We have 11 crystals of three elements and want one with a minimum direct gap of 4.53 eV, give or take 0.20 eV. Each candidate gets its own HISS calculation in the unnamed plane-wave code. The atomic positions and cell shapes are relaxed beforehand with r2SCAN.

The following table gives the known mean atomic mass of each candidate.

```
candidate  structure  mean atomic mass (u)
Hf2SiN4        P-3m1                  63.0
ZnPbO3           R-3                  64.1
GaAuSe2        I-42d                 106.2
Ga2PN         Pmn2_1                  46.1
TiZnO3           R-3                  32.2
LiYS2          I-42d                  40.0
BeHg2S3         Imm2                  84.4
AlInO3           R32                  38.0
TiRu2Si      Heusler                  69.5
Mg4Te3Se       P-4m2                  69.9
Hf2CN4         P-3m1                  60.7
```

Earlier data on crystals of three elements suggest that the mean atomic mass and the minimum direct gap move apart: a higher mean atomic mass mostly comes with a smaller minimum direct gap. The choice of candidates follows this.

The search starts with TiZnO3. Its minimum direct gap is 5.56 eV. That is too high, so we pick a crystal with a higher mean atomic mass: Ga2PN, with 46.1 u. It gives 0.79 eV. The last two results, joined by a straight line, suggest a mean atomic mass of about 35.2 u. Among those left, AlInO3 (38.0 u) fits best. Its result is 5.66 eV. A linear estimate from the last two results points to a mean atomic mass near 39.9 u. The closest candidate left is LiYS2, at 40.0 u, which yields 4.60 eV. The result meets the target of 4.53 eV, so this crystal is the answer.